# Choosing the biaxial strain in the (0001) plane to tune the density of WMo3Se3S5 (P3m1)

At which biaxial strain in the (0001) plane does the density of WMo3Se3S5 (P3m1) reach 6.46 g/cm³, within 0.02 g/cm³? Calculations with MACE-MPA-0+D3(BJ) in MACE 0.3.16 answer this. We can run at -1.6, -0.8, 0, +0.8 and +1.6 % and at no other setting.

Starting at -0.8 %, we obtain 6.54 g/cm³. +0.8 % is run next, because the value is too high and stretching a crystal usually lowers its density. It gives 6.39 g/cm³. A straight line through the last two runs reaches the target near +0.05 %. The nearest available setting, 0 %, gives 6.46 g/cm³. That is within tolerance, so no further run is needed. The search took three runs.